The maximum zone-centre phonon frequency without LO shift of crystals that contain iridium and the search for a given value

Using PBEsol in CP2K, I calculated the maximum zone-centre phonon frequency without LO shift for one candidate at a time, to find which of 12 crystals that contain iridium reaches 215.4 cm⁻¹ within 10.0 cm⁻¹.

The mean atomic mass is already known for every candidate and is listed below:

| candidate | structure | mean atomic mass (u) |
|---|---|---|
| LiAl2Ir | Heusler | 63.3 |
| Ir2P | antifluorite | 138.5 |
| IrMoSi | half-Heusler | 105.4 |
| NiIrSi4 | P4/mmm | 60.5 |
| TiIr3 | Cu3Au type | 156.1 |
| LaIrPb3 | I4mm | 190.5 |
| Hg2Ir | P4/mmm | 197.8 |
| IrSi | CsCl type | 110.2 |
| CaIr2As2 | I4/mmm | 114.9 |
| NbRhIr2 | P4/mmm | 145.1 |
| YIr | CsCl type | 140.6 |
| Al2Ir | I4/mmm | 82.1 |

For crystals that contain iridium, earlier results indicate that the maximum zone-centre phonon frequency without LO shift is mostly lower where the mean atomic mass is higher. The choice of candidates followed this. The first candidate was Hg2Ir, for which the maximum zone-centre phonon frequency without LO shift came out as 189.2 cm⁻¹. As the value was too low, I moved to LaIrPb3, whose mean atomic mass of 190.5 u is lower. It gave 170.7 cm⁻¹. This went against the rule of thumb: with LaIrPb3, the value moved further from the target. Evidently the mean atomic mass is not the only factor, and I continued. To bring the value up, the next crystal needed a lower mean atomic mass. I took TiIr3, with 156.1 u, and the result was 219.5 cm⁻¹. That result identifies the crystal I was looking for, and no further candidates were examined.